This section seeks the biaxial strain in the (0001) plane that brings the effective hole mass of Zn3AlInO6 (R3m) to 1.14 mₑ within 0.01 mₑ, using a series of PBEsol calculations in VASP 6.6.1. The set of settings at which calculations were possible is limited to -3, -2, -1 and 0 %.

At 0 %, the initial run yields 1.05 mₑ. A value that is too low at an extreme setting leaves only one direction open. Accordingly, -2 % was examined next, and it gave 1.12 mₑ. Drawing a straight line through the two most recent results suggests about -2.6 %. The run is therefore made at -3 %, the nearest available setting, and yields 1.17 mₑ. No available setting meets the target. The target of 1.14 mₑ lies between the results for the neighbouring settings -3 % and -2 %, yet neither result falls within the tolerance. The closer of the two is -2 %, with 1.12 mₑ. Linear interpolation between them reaches the target at approximately -2.4 %.

The runs described above are collected in the following table, in the order in which they were carried out.

| strain (%) | hole mass (mₑ) |
|---|---|
| 0 | 1.05 |
| -2 | 1.12 |
| -3 | 1.17 |